Adjustment of the strain along [010] under uniaxial stress for a chosen transverse strain of ZrHfNi4Si4 (Cmmm)

I searched for the strain along [010] under uniaxial stress at which the calculated transverse strain of ZrHfNi4Si4 (Cmmm) equals -0.41 % within 0.04 %. All runs used PBEsol in SIESTA. Only a fixed set of settings could be run, namely -1, -0.5, +0.5 and +1 %.

The starting point was -1 %, where the value came out as 0.39 %. The last result was too high, and because a crystal that is stretched in one direction usually shrinks across it, the following run used -0.5 %. It returned 0.18 %. The last two runs, joined by a straight line, point to about +0.90 %. I therefore calculated at +1 % and obtained -0.41 %. Since this value lies within the tolerance, no further runs were needed, and the search took three runs in total.

I list the runs here in the order in which they were performed.

\begin{tabular}{lr}
\hline
strain (\%) & transverse strain (\%) \\
\hline
-1 & 0.39 \\
-0.5 & 0.18 \\
1 & -0.41 \\
\hline
\end{tabular}